One candidate at a time, r2SCAN+SOC calculations in the unnamed plane-wave code give the volume per atom of 10 crystals of two elements, until one reaches 26.41 Å³ within 1.00 Å³. The table lists the known mean atomic mass of every candidate.

| candidate | mean atomic mass (u) |
|---|---|
| GaN (rock salt) | 41.87 |
| GaN (zinc blende) | 41.87 |
| GaSe (R3m) | 74.35 |
| In2O3 (R-3c) | 55.53 |
| InP (zinc blende) | 72.90 |
| GaSb (zinc blende) | 95.74 |
| CsBr (CsCl type) | 106.41 |
| InSb (zinc blende) | 118.29 |
| ZrS2 (CdI2 type) | 51.78 |
| BAs (zinc blende) | 42.87 |

The choice is guided by earlier results for crystals of two elements: where the mean atomic mass is higher, the volume per atom is mostly larger as well.

1. The first candidate is BAs, with a volume per atom of 13.68 Å³.
2. This is too low, so a crystal with a higher mean atomic mass is next: GaSe, at 74.35 u. It gives 26.84 Å³.

The result is within tolerance, and the search ends with this crystal after two runs.